Thickness of a film with (10-10) faces as a control on the mean nearest-neighbour distance of Ni2Pd (CdI2 type)

We sought the thickness of a film with (10-10) faces at which the mean nearest-neighbour distance of Ni2Pd (CdI2 type) reached 2.4522 Å to within 0.0020 Å, using PBE calculations in VASP. The available runs covered 4.6, 6.9, 9.1 and 11.4 Å and no other settings.

Starting at 4.6 Å, we obtained 2.4287 Å.

Because the first run, at an extreme setting, already gave a value that was too low, the search could only move in one direction. 9.1 Å came next and gave 2.4572 Å.

The target lay between the results at 4.6 Å and 9.1 Å, so the next run was at 6.9 Å, between them. It gave 2.4525 Å.

It was within the tolerance, so the search stopped there.